We look among 12 point defects in crystals that contain silicon for a maximum gap near the Fermi level of 2.1 eV within 0.2 eV, calculating one candidate after another with PBEsol in VASP 6.6.1.

The table lists the distance to the site's neighbours of every candidate, as known from earlier calculations.

| candidate | crystal structure | defect | mean distance to neighbours (Å) |
|---|---|---|---|
| Si9Ge | R3m | 3.7% P | 2.37 |
| Si11Ge | P-4m2 | 4.55% B | 2.06 |
| SiPbC2 | P-4m2 | Sb-doped, cell of 32 atoms | 2.15 |
| BaAl2Si2O8 | P-3 | Ga-doped, cell of 39 atoms | 1.82 |
| SiGe2Sn3N8 | C2/m | Sb-doped, cell of 28 atoms | 2.11 |
| SiC | P6_3mc | Se-doped, cell of 32 atoms | 2.07 |
| Si3SnC4 | P3m1 | Al-doped, cell of 32 atoms | 1.98 |
| SiSn5C6 | P31m | P-doped, cell of 36 atoms | 2.44 |
| Si | diamond | Al-doped, cell of 32 atoms | 2.43 |
| SiO2 | C2/c | B-doped, cell of 24 atoms | 1.46 |
| ZnBeSi2As4 | I-4 | Ga-doped, cell of 32 atoms | 2.45 |
| Si3GeO8 | Pmmm | In-doped, cell of 48 atoms | 2.05 |

For point defects in crystals that contain silicon, earlier results link a larger distance to the site's neighbours mostly to a smaller maximum gap near the Fermi level. The next candidate is picked accordingly. Start with Al-doped Si: 0.4 eV. The result is too low. Sb-doped SiPbC2, with the smaller distance to the site's neighbours of 2.15 Å, follows and gives 1.0 eV. Below the target, so a smaller distance to the site's neighbours is needed: Al-doped Si3SnC4, at 1.98 Å, gives 1.1 eV. Too low, hence Ga-doped BaAl2Si2O8, with distance to the site's neighbours 1.82 Å, which is smaller. It gives 4.7 eV. No remaining candidate lies in the required distance to the site's neighbours window of 1.82 Å to 1.98 Å, which follows from the results and the rule that guided the search. The search therefore stops here, after four runs. Closest was Al-doped Si3SnC4, at 1.1 eV.